Here is the question. At which biaxial strain in the (0001) plane does the in-plane stress of TaS2 (R3m) reach -5.2 GPa, within 0.5 GPa? We answer it with rVV10 calculations in the unnamed code. The catch is that runs exist for -2, -1, +1 and +2 % and for nothing in between.

We start at +2 %. The result is 4.6 GPa. Right now we are too high. From physics, more stretching needs more tensile stress. So the next run should use -1 %. That run gives -2.6 GPa.

A linear estimate from the last two points puts the target near -2.1 %. We run at -2 %, the closest available setting. That gives -5.4 GPa. That is close enough to the target. The search took three runs.

Below is the full list of runs. Each row is one run, in the order it was made.

```
strain (%)  in-plane stress (GPa)
2                             4.6
-1                           -2.6
-2                           -5.4
```